For Ru (hcp), I searched for the pressure that gives a product of resistivity and mean free path of 4.497 ×10⁻¹⁶ Ω m², within 0.004 ×10⁻¹⁶ Ω m². The runs used PBEsol in VASP. Any run would have to use one of 0, 2.5, 5 and 10 GPa.

The first run, at 0 GPa, gives 4.581 ×10⁻¹⁶ Ω m².
My first run sat at the very end of the available settings. Its value came out too high. So the search can only move in one direction. I ran 5 GPa next. The result is 4.536 ×10⁻¹⁶ Ω m².
From the last two runs, a linear estimate gives about 9.3 GPa. The closest available choice is 10 GPa. The result there is 4.495 ×10⁻¹⁶ Ω m².
That result meets the target within the tolerance. No further runs are needed.